Using CP2K with PBE, several runs were made to find the pressure at which NaSn2As2 (R-3m) has a mean nearest-neighbour distance of 2.7728 Å, allowing a difference of 0.0030 Å. It should be kept in mind that runs are possible only at 0, 1, 2 and 3 GPa.

A first run is made at 0 GPa, and it gives 2.8096 Å.

The current result is too high. From physics it is known that pressure usually brings the atoms closer together. Following this, the next run used 1 GPa and gave 2.7910 Å.

The last two results suggest, using a straight line, that the target lies at about 2.0 GPa. The run at 2 GPa, the nearest available setting, gives 2.7741 Å.

This meets the target of 2.7728 Å within the tolerance, and the search ends.